Selection by minimum direct gap among crystals of space group Cm

From a set of 9 crystals of space group Cm, a crystal with a minimum direct gap of 0.75 eV, within 0.06 eV, is to be found by successive PBE calculations with GPAW 26.7.0. Prior to these calculations, all structures were relaxed with PBEsol.

The candidates are listed below together with their known mean atomic masses.

| candidate | mean atomic mass (u) |
|---|---|
| Mg6TeSe2S3 | 43.96 |
| AlGa2AsP2 | 50.55 |
| MgZnCdO3 | 41.68 |
| Al3Ga2Sb2As3 | 68.87 |
| AlGa3B2N6 | 28.48 |
| ZnCd3HgS5 | 76.35 |
| Zn4TeSe3 | 78.25 |
| TiSiC2 | 24.99 |
| ZnCd3HgSe5 | 99.81 |

Earlier results for crystals of space group Cm show that a higher mean atomic mass mostly goes with a smaller minimum direct gap, and this trend is used to guide the choice of candidates.

Calculation of the first candidate, Al3Ga2Sb2As3, gives 1.00 eV.

The result lies above the target, and the next candidate is therefore Zn4TeSe3, whose mean atomic mass is higher at 78.25 u. A value of 0.93 eV is obtained.

The value exceeds the target, so a candidate with a higher mean atomic mass is chosen. For ZnCd3HgSe5 (99.81 u), 0.32 eV is obtained.

The search was concluded without a match. Based on the results obtained and the selection rule applied, the sought crystal is expected to have a mean atomic mass between 78.25 u and 99.81 u, but no untried candidate falls within this interval. The closest result, 0.93 eV, was obtained for Zn4TeSe3.